### Locating the biaxial strain in the (0001) plane that yields the required density in La2SO2 (P-3m1)

Runs with RPBE in SIESTA 5.4.2 are used to determine the biaxial strain in the (0001) plane at which La2SO2 (P-3m1) has a density of 5.464 g/cm³, within 0.007 g/cm³. The settings open to calculation are limited to -0.75, 0, +0.75 and +1.5 %.

A first run at 0 % yields 5.517 g/cm³. At this stage the result is too high. It is known that stretching a crystal usually lowers its density, so the search moved to +1.5 %, which gave 5.421 g/cm³. A straight line through the last two runs reaches the target at about +0.83 %. The nearest available setting is +0.75 %, which gives 5.466 g/cm³. This meets the target within the tolerance, so the search is complete after three runs.

Each calculation mentioned above appears in the following table, ordered as it was run.

```
strain (%)	density (g/cm³)
0	5.517
1.5	5.421
0.75	5.466
```